We want to find, among 14 crystals of space group Pm-3m, one with a maximum zone-centre phonon frequency without LO shift of 578.0 cm⁻¹, give or take 10.0 cm⁻¹. Candidates are calculated one after another with PBEsol in the unnamed code.

The table below lists the bulk modulus for each candidate, taken from earlier calculations.

\begin{tabular}{lr}
\hline
candidate & bulk modulus (GPa) \\
\hline
Ti3AlC & 163.58 \\
NbO & 264.18 \\
Sc3CuO & 112.84 \\
Sc3AgN & 114.62 \\
Al3InSe4 & 68.03 \\
Ti4O & 162.88 \\
Y3GaO & 92.98 \\
La3SnO & 77.83 \\
Ca3PbF8 & 82.79 \\
Y3AlO & 91.54 \\
Sc3NbN4 & 248.31 \\
La3ScN & 60.97 \\
Hf3VN4 & 272.62 \\
Y3InO & 89.75 \\
\hline
\end{tabular}

Previous results for crystals of space group Pm-3m point to a trend: a higher bulk modulus mostly comes with a higher maximum zone-centre phonon frequency without LO shift. The search follows this trend.

Starting with Ti3AlC, the result is 708.7 cm⁻¹.

Since the value is too high, a crystal with a lower bulk modulus comes next. That is Y3InO, at 89.75 GPa, and it yields 405.5 cm⁻¹.

The last two results, taken on a straight line, reach the target at a bulk modulus of approximately 131.75 GPa. The candidate closest to this value is Sc3AgN (114.62 GPa), for which the result is 439.9 cm⁻¹.

The value falls short of the target, which points to a higher bulk modulus. The next candidate is Ti4O, with 162.88 GPa, giving 584.5 cm⁻¹.

That makes this the crystal we were after, and the search is complete.